At which pressure does the lattice parameter c of In2Ge2O7 (C2/m) come to 4.971 Å, within 0.005 Å? This is answered by SevenNet-l3i5 calculations carried out in SevenNet. Results can be obtained at 0, 2.5, 5, 7.5 and 10 GPa and at no intermediate or additional settings.

At 5 GPa, a value of 4.946 Å is obtained. It is known that pressure usually shortens the lattice parameters. With the current value too low, 0 GPa was therefore chosen next, and 5.004 Å was obtained. Linear estimation from the last two runs gives about 2.8 GPa. The run is made at 2.5 GPa, the closest available, with the result 4.974 Å. Since the target is reached within the tolerance, the search is complete.